At which pressure does the lattice parameter c of InBN2 (R3m) reach 15.4609 Å, within 0.0050 Å? We answer this with PBEsol calculations in VASP. Our choice is restricted to 0, 2.5, 5 and 10 GPa, because these are the only settings at which a run can be done.

We begin with 0 GPa, which gives 15.5166 Å.

At this point the value is too high. Recall that pressure usually shortens the lattice parameters. Following this, we move to 5 GPa, which gives 15.4590 Å. With this, we are within the tolerance of the target, and no further runs are needed.